# Selecting from sheets that contain bismuth by ionisation energy

Among 11 sheets that contain bismuth, the aim is an ionisation energy of 5.96 eV within 0.05 eV. Candidates are calculated one after another with PBE+D3(BJ) in GPAW. Listed below is the band gap for each candidate, as found in earlier calculations.

| candidate | form | band gap (eV) |
|---|---|---|
| BiSbI6 | single layer | 2.307 |
| Bi2Te2S | 3 layers | 0.429 |
| Bi2TeSe2 | turned 180°, Se over Bi | 0.759 |
| LiBiCl4 | 3 layers | 2.827 |
| Bi2Sb4Te3Se6 | 2 layers | 0.490 |
| ScBi2SbTe4Se2 | 2 layers | 0.740 |
| SnBiSbTe4 | single layer | 0.687 |
| NbBiSe2S2 | single layer | 0.263 |
| Bi4Te4SeS | single layer | 0.941 |
| LaBiS2O | single layer | 0.856 |
| Al2Cu2Bi2S3Cl8 | single layer | 1.375 |

In earlier results for sheets that contain bismuth, those with a larger band gap were mostly the ones with a higher ionisation energy. This is used to pick the next candidate.

First comes ScBi2SbTe4Se2, whose ionisation energy comes out as 5.20 eV. The next candidate, Al2Cu2Bi2S3Cl8, has a larger band gap (1.375 eV), as the last result was too low. It gives 6.19 eV. The last two results, joined by a straight line, point to a band gap of about 1.227 eV. Taking Bi4Te4SeS (0.941 eV), the closest remaining, gives 5.38 eV. For a target of 5.96 eV, the expected band gap range is 0.941 eV to 1.375 eV, given the results so far and the rule that steered the search. Among the candidates not yet tried, none lies in it. The closest computed value is 6.19 eV, belonging to Al2Cu2Bi2S3Cl8.